### A scan over the biaxial strain in the (11-20) plane to reach a wanted strain normal to the plane for Al3P2N (P3m1)

For Al3P2N (P3m1), we look for the biaxial strain in the (11-20) plane at which the strain normal to the plane comes to -1.0 % within 0.1 %. All runs use PBEsol+D3(BJ) and are done in SIESTA. Runs can be done at -1.6, -0.8, +0.8 and +1.6 %, but not at any setting in between or beyond.

A first calculation at -0.8 % yields 0.6 %. The value we have is too high, and we know that a crystal that is stretched in a plane usually gets thinner across it. That points us to +1.6 %. This run gives -1.1 %. That falls close enough to -1.0 %, and the search is done. Interpolation between the runs places exactly -1.0 % at about +1.459 %.